## Screening crystals of three elements by volume per atom

Goal: among 10 crystals of three elements, one with a volume per atom of 16.04 Å³, within 0.30 Å³. Candidates run one by one with PW91 in VASP. Mean atomic mass is known for all candidates and listed here:

```
candidate         structure  mean atomic mass (u)
BaSnO3     cubic perovskite                 60.81
Cu3AuSn4               P2/m                107.81
Co2AgRh                P3m1                 82.16
ZrSiS4                 Cmmm                 41.26
TiTaMo10             I4/mmm                 99.03
InAgSe2               I-42d                 95.16
V6PN2                  P312                 40.52
LaPt2Si                R-3m                139.29
HfAl8Co4             I4/mmm                 48.47
MnCr2O4              spinel                 31.85
```

Among crystals of three elements, a higher mean atomic mass has mostly gone with a larger volume per atom in earlier results. The choice follows this. Start with BaSnO3. Its volume per atom is 14.66 Å³. The result is too low, so Co2AgRh follows, its mean atomic mass higher at 82.16 u. Result 13.57 Å³. Contrary to the guide, Co2AgRh is further off. Mean atomic mass alone does not set the result. Continuing. Since we are below the target, we choose a crystal with a higher mean atomic mass. TiTaMo10, at 99.03 u, gives 16.03 Å³. Done: TiTaMo10 gives 16.03 Å³, in three runs.